**Finding the right biaxial strain in the (001) plane for a chosen band gap in Sr2ZrSnO6 (I4/m)**

The goal is a band gap of 3.951 eV for Sr2ZrSnO6 (I4/m), give or take 0.010 eV. The question is what biaxial strain in the (001) plane gets there. We use PBEsol calculations in VASP to find out. Runs were possible at a fixed set of settings only. These were -0.75, 0, +0.75 and +1.5 %.

At 0 %, the calculation gives 4.089 eV. That is too high. One run does not show which way to go, so we try −0.75 %. It gives 4.160 eV. A linear estimate from the last two results points to about +1.46 %. We run the closest setting, +1.5 %, and get 3.946 eV. The result at +1.5 %, 3.946 eV, is within range of 3.951 eV. So +1.5 % is the answer, after three runs.